At what pressure does the mean nearest-neighbour distance of NiCu7Ag2Pt2 (Pmmm) reach 2.5186 Å, to within 0.0030 Å? This is answered with a series of PBEsol calculations in CP2K. Runs are possible at 0, 4, 8, 12 and 16 GPa and at no other setting.

Starting at 0 GPa gives a value of 2.5708 Å. At this point the result is too high. It is known that pressure usually brings the atoms closer together, so the search moves to 8 GPa, obtaining 2.5352 Å. A straight line through the last two runs reaches the target at about 11.7 GPa. The nearest available setting is 12 GPa, which gives 2.5191 Å. The result is close enough to 2.5186 Å, and the search stops here after three runs.